## Finding the biaxial strain in the (001) plane at which Pb2SeS (P4/mmm) reaches a wanted volume per atom

For Pb2SeS (P4/mmm), we ask which biaxial strain in the (001) plane gives a volume per atom of 28.361 Å³, with a tolerance of 0.100 Å³, and answer it with SCAN runs in GPAW 26.7.0. Runs can be performed at -2.4, -1.2, 0, +1.2 and +2.4 %, but not at any intermediate setting.

Starting at 0 %, we obtain 27.764 Å³. The result so far is too low. Since stretching a crystal usually gives it more volume, we move to +2.4 %, which gives 28.948 Å³. A straight line through the last two runs reaches the target at about +1.2 %. The nearest available setting, +1.2 %, gives 28.354 Å³. That result meets the target of 28.361 Å³ within the tolerance, and we stop after three runs.